**Finding the biaxial strain in the (100) plane that gives KCrO2 (C2/m) a wanted mean nearest-neighbour distance**

For KCrO2 (C2/m), we look for the biaxial strain in the (100) plane that brings the mean nearest-neighbour distance to 2.141 Å, within 0.001 Å. Each setting is calculated with PBEsol, using GPAW. Only the following settings can be run: -2, -1, 0, +1 and +2 %.

We start at 0 % and obtain 2.166 Å. Current value: too high. Because stretching a crystal usually moves its atoms apart, the search moves toward -1 %. Result: 2.154 Å. A linear estimate through the two latest runs points to about -2.1 %. Taking the nearest setting, -2 %, we obtain 2.141 Å. With this, the target 2.141 Å is met within the tolerance. The search is complete.